## Picking out a crystal of wanted effective hole mass from crystals that contain sulfur

The goal is an effective hole mass of 0.870 mₑ, within 0.009 mₑ, among 9 crystals that contain sulfur. Each candidate is calculated in turn, using SCAN in VASP 6.6.1. Structural relaxation was done separately, with r2SCAN+D3(BJ). For each candidate, the band gap from earlier calculations is as follows.

| candidate | structure | band gap (eV) |
|---|---|---|
| Ga2In2Se3S | P3m1 | 0.96 |
| WMoSe2S2 | Cm | 1.01 |
| Sn3Se4S2 | P3m1 | 0.90 |
| Hg3BiSbS2Cl8 | Cm | 2.98 |
| ZrHfTi2S8 | P2/m | 0.55 |
| HfPt2S6 | P-31m | 1.34 |
| W2Se3S | C2/m | 1.09 |
| W2MoS6 | Cm | 1.10 |
| H3C3S | P2_1/c | 1.64 |

Among crystals that contain sulfur, a larger band gap has mostly gone with a larger effective hole mass in earlier results, and the search uses this as a guide. We start with Ga2In2Se3S, which gives 0.338 mₑ. Below target, so we choose a larger band gap. HfPt2S6 (1.34 eV) gives 0.701 mₑ. A linear estimate based on the last two results gives a band gap of about 1.52 eV. Of the remaining crystals, H3C3S is closest at 1.64 eV, and its result is 0.868 mₑ. That matches the target of 0.870 mₑ, and the search among crystals stops here.